At which pressure does the lattice parameter a of AlGa2AsN4 (P-4m2) reach 3.25 Å, within 0.01 Å? Calculations with PET-OMat-S in UPET answer this. Runs can only be done at 0, 3, 6, 9 and 12 GPa. Nothing in between is available.

The first run, at 12 GPa, gives 3.16 Å. So far the result is too low. It is known that pressure usually shortens the lattice parameters. This points to 9 GPa as the next setting, and it gives 3.18 Å.

Joining the last two results by a straight line gives about -1.5 GPa for the target. At 0 GPa, the nearest setting, the result is 3.25 Å. That is close enough to the target of 3.25 Å, so the search stops here after three runs.